We searched 13 crystals that contain calcium for a crystal whose formation energy equals -3.03 eV/atom to within 0.10 eV/atom, calculating one candidate at a time with PBEsol in VASP.

For each candidate, the volume per atom was already available from earlier calculations and is listed here.

\begin{tabular}{lr}
\hline
candidate & volume per atom (Å³) \\
\hline
CaPd2P2 (I4/mmm) & 16.3 \\
CaSbCN (R3m) & 22.7 \\
SrCaZr2O6 (Cmmm) & 13.4 \\
Ca2MgCuPd (Imm2) & 22.1 \\
CaSn4O8 (R-3m) & 16.3 \\
Ca4AsPO (I4mm) & 21.7 \\
Ca3SiO (Imma) & 20.3 \\
CaCl2 (Pbcn) & 27.0 \\
Ca4TaFeO8 (Cmmm) & 12.2 \\
BaCaTi2O6 (P4/mmm) & 12.0 \\
CaLa2SnO6 (P2\_1/c) & 14.2 \\
Ca2TiSnO6 (Fm-3m) & 12.2 \\
Ca3FeCu2O6 (P4/mmm) & 11.6 \\
\hline
\end{tabular}

Candidates were selected using the trend found earlier for crystals that contain calcium: a larger volume per atom mostly came with a higher formation energy.

The search began with SrCaZr2O6, which gave -3.37 eV/atom. The value was below the target. A crystal with a larger volume per atom, CaLa2SnO6 at 14.2 Å³, was calculated next and yielded -2.97 eV/atom. With this result, the crystal that was looked for had been found.